From a set of 15 crystals that contain silicon, a crystal with a band gap of 0.911 eV, within 0.200 eV, is to be found by successive RPBE+D3 calculations with GPAW 26.7.0. Structural relaxation was performed separately, using PBEsol, before the properties were computed.

Known values of the mean atomic mass are given for all candidates in the following table.

| candidate | mean atomic mass (u) |
|---|---|
| CaCu2SiTe4 (I-42m) | 88.2 |
| Si3GeO8 (C2/m) | 23.7 |
| Si2GeSnO8 (Cmm2) | 31.3 |
| SiGeO4 (C2) | 27.5 |
| Si2SnO6 (C222) | 30.1 |
| SiC (WC type) | 20.0 |
| SnSiO4 (P2_1/c) | 35.1 |
| SiC (P6_3mc) | 20.0 |
| SiO2 (P3_221) | 20.0 |
| ZnCu2SiTe4 (I-42m) | 91.4 |
| CdSiCS (P3m1) | 46.1 |
| SiC (P3m1) | 20.0 |
| SiCO4 (P2_1) | 17.3 |
| Mg2SiGeO6 (Cc) | 24.5 |
| Si3N4 (P6_3/m) | 20.0 |

Candidates are selected on the basis that, for crystals that contain silicon, earlier results mostly link a higher mean atomic mass with a smaller band gap.

Calculation of the first candidate, SiCO4, gives 6.542 eV. A higher mean atomic mass is sought next because the value is too high, and CaCu2SiTe4, with a mean atomic mass of 88.2 u, gives 0.921 eV. This result is within the tolerance, so this crystal was identified as the one sought.